## C (diamond): biaxial strain in the (001) plane needed for a given density

At which biaxial strain in the (001) plane does C (diamond) have a density of 3.432 g/cm³? Tolerance 0.007 g/cm³. Runs use CHGNet 0.3.0 in the chgnet package. The available settings are -2, -1, 0, +1 and +2 %. Nothing in between can be run.

First calculation at 0 % gives 3.499 g/cm³.

Value too high at this point. Stretching a crystal usually lowers its density, so we try +2 % next. The run gives 3.432 g/cm³.

That is within the tolerance. We stop here.